Among 15 crystals of four elements, we looked for a Debye temperature of 265.48 K, within 4.00 K. The Debye temperature was computed with Stillinger-Weber in LAMMPS 22 Jul 2025 for one candidate at a time. For each candidate, the mean nearest-neighbour distance is known from earlier calculations, as shown in the following table.

| candidate | mean nearest-neighbour distance (Å) |
|---|---|
| Zn5HgTe3S3 (P3m1) | 2.4770 |
| Zn5CdTe3Se3 (Cm) | 2.5203 |
| Zn8Te4Se3S (I-4m2) | 2.4904 |
| ZnHg3SeS3 (Pm) | 2.4610 |
| Cd7HgTe2S6 (P3m1) | 2.5551 |
| ZnHg2Te2S (P3m1) | 2.5719 |
| Zn2Cd5Se6S (R3m) | 2.5247 |
| Zn2CdSe2S (Cm) | 2.4293 |
| Hg4TeSe2S (Amm2) | 2.6051 |
| Cd2HgSeS2 (P3m1) | 2.5431 |
| Zn2Hg2Te3S (Pmm2) | 2.5586 |
| Cd3HgTe3S (Cm) | 2.6703 |
| Zn3HgSe2S2 (Pmm2) | 2.4116 |
| Cd4Te2SeS (Pm) | 2.6235 |
| Cd8Te3Se4S (R3m) | 2.6304 |

Earlier results for crystals of four elements show that those with a larger mean nearest-neighbour distance mostly have a lower Debye temperature. We used this to guide the choice.

1. We began with Cd4Te2SeS, which gives 225.65 K.
2. The result falls short of the target. Cd7HgTe2S6, with its smaller mean nearest-neighbour distance of 2.5551 Å, gives 261.52 K.

The result lies within the tolerance. This crystal is the one sought for a target of 265.48 K, found after two runs.